The lattice parameter c of LuPb2AsO6 (P4/mmm) is to be brought to 7.7276 Å, within 0.0100 Å, by choosing the pressure. Calculations use PET-MAD-S 1.6 in UPET 0.3.1. Only the settings 0, 5, 10, 15 and 20 GPa are available for calculation.

The search starts at 0 GPa, which gives 7.8042 Å.

The search has so far given a value that is too high. We used the fact that pressure usually shortens the lattice parameters to choose the next setting. That setting is 5 GPa. The result is 7.7252 Å.

This is within the tolerance. The search is complete.